## A crystal with a chosen formation energy among crystals of space group Fmm2

Among 9 crystals of space group Fmm2, we look for one with a formation energy of -1.60 eV/atom, within 0.01 eV/atom. Each candidate is calculated in turn with PET-MAD-S 1.6+D3(BJ) in UPET.

The candidates and their volumes per atom, as found in earlier calculations, are these:

```
candidate      volume per atom (Å³)
Zn2GeSe2S2                     22.4
Ga6Cu2AsP3Te4                  23.5
Cu2WSe2S2                      22.2
Zr2TiSnN4Cl4                   19.2
Ga6Cu2As3PTe4                  24.3
AlGaIn2As2P2                   23.8
ZnAl2P2I2                      26.9
AlGa3As2P2                     21.2
Al3GaAs2P2                     21.3
```

Among crystals of space group Fmm2, a larger volume per atom has mostly gone with a higher formation energy in earlier results, and the search uses this.

First comes Ga6Cu2AsP3Te4, whose formation energy is -0.39 eV/atom. This is too high, so a crystal with a smaller volume per atom is next: AlGa3As2P2, with 21.2 Å³. It gives -0.52 eV/atom. The last value is too high. A smaller volume per atom points to Zr2TiSnN4Cl4, at 19.2 Å³, which gives -1.60 eV/atom. That settles the search: this crystal is the one wanted.